Finding a crystal with a set change in volume per atom among point defects in crystals that contain tungsten

Which of 11 point defects in crystals that contain tungsten has a change in volume per atom of 0.8 %, within 0.2 %? The search answers this by calculating one candidate at a time with PET-MAD-S 1.6+D3(BJ) in UPET. The table shows the distance to the site's neighbours for each candidate. These values were obtained in earlier calculations.

<table>
<tr><th>candidate</th><th>crystal structure</th><th>defect</th><th>mean distance to neighbours (Å)</th></tr>
<tr><td>WSeS</td><td>P-6m2</td><td>Te-doped, cell of 24 atoms</td><td>2.709</td></tr>
<tr><td>WMoTe2Se2</td><td>Imm2</td><td>25% P</td><td>2.418</td></tr>
<tr><td>W3MoSe4S4</td><td>Pm</td><td>Cl-doped, cell of 24 atoms</td><td>2.491</td></tr>
<tr><td>WTeSe</td><td>P6_3mc</td><td>P-doped, cell of 24 atoms</td><td>2.418</td></tr>
<tr><td>WS2</td><td>P6_3/mmc</td><td>25% As</td><td>2.596</td></tr>
<tr><td>WMoO4</td><td>P-6m2</td><td>Ta-doped, +2% biaxial strain in the (0001) plane, cell of 24 atoms</td><td>2.077</td></tr>
<tr><td>WMo3S8</td><td>Pmm2</td><td>Br-doped, cell of 24 atoms</td><td>2.594</td></tr>
<tr><td>WMoTeS3</td><td>P3m1</td><td>Se-doped, cell of 24 atoms</td><td>2.533</td></tr>
<tr><td>WTeS</td><td>R3m</td><td>Cl-doped, cell of 36 atoms</td><td>2.519</td></tr>
<tr><td>W4Te3Se5</td><td>P3m1</td><td>16.7% I</td><td>2.785</td></tr>
<tr><td>WMoSe3S</td><td>Pmn2_1</td><td>16.7% P</td><td>2.430</td></tr>
</table>

Among point defects in crystals that contain tungsten, a larger distance to the site's neighbours mostly goes with a larger change in volume per atom. The search uses this to pick candidates.

A first calculation for WMoSe3S with 16.7% P yields a change in volume per atom of -2.4 %. The result is too low. So the search turns to a larger distance to the site's neighbours. The choice is Te-doped WSeS, at 2.709 Å. Its result is 3.4 %. A linear estimate gives about 2.584 Å for the distance to the site's neighbours. Among the remaining crystals, Br-doped WMo3S8 at 2.594 Å is nearest. It gives 0.8 %. This value is close enough to the target. No further crystal is checked.